### Selecting one of the crystals of space group R3 that contain oxygen by its lattice parameter a

The search covers 12 crystals of space group R3 that contain oxygen. The goal is a lattice parameter a within 0.010 Å of 5.271 Å, computed with r2SCAN+D3(BJ) in the unnamed plane-wave code for one candidate after another.

The mean atomic mass of each candidate is known in advance and given below.

| candidate | mean atomic mass (u) |
|---|---|
| Al2GaInO6 | 33 |
| Li4TaNb2BiO12 | 40 |
| Mg2HfSiO6 | 35 |
| Cd2SiSnO6 | 47 |
| MgTiZnSnO6 | 35 |
| CaMgSn2O6 | 40 |
| YAl3O6 | 27 |
| Ti2AlCuO6 | 28 |
| Sc2GaInO6 | 37 |
| NaLiTa2O6 | 49 |
| Al3GaIn4O12 | 40 |
| Zn2SiSnO6 | 37 |

In earlier results on crystals of space group R3 that contain oxygen, the lattice parameter a was mostly larger for those with a higher mean atomic mass. This trend guides the choice.

We begin with Ti2AlCuO6. Its lattice parameter a comes out as 5.000 Å.

The value is too low. Moving to a higher mean atomic mass, we take Li4TaNb2BiO12, whose mean atomic mass is 40 u, and obtain 5.148 Å.

To raise the value, the next choice has a higher mean atomic mass: Cd2SiSnO6, with 47 u, giving 5.198 Å.

The last result is below the target, so NaLiTa2O6 follows, whose mean atomic mass of 49 u is higher. It yields 5.269 Å.

This crystal is the match, and the search concludes.